### CaTi2PbSO5 (Amm2): the pressure required for a given lattice parameter b

For CaTi2PbSO5 (Amm2), the pressure was sought at which the lattice parameter b equals 8.4288 Å, within 0.0100 Å. The answer was obtained from r2SCAN+rVV10 calculations in the unnamed code. The answer has to be looked for among 0, 2.5, 5 and 10 GPa, since runs are possible at these settings only.

A first run was made at 0 GPa and gave 8.5423 Å. Because the result so far was too high and pressure usually shortens the lattice parameters, 5 GPa was chosen next. It gave 8.4242 Å. The target of 8.4288 Å is met within the tolerance, so no further runs were needed. Exactly 8.4288 Å would be obtained at about 4.81 GPa, as estimated by interpolation between the runs.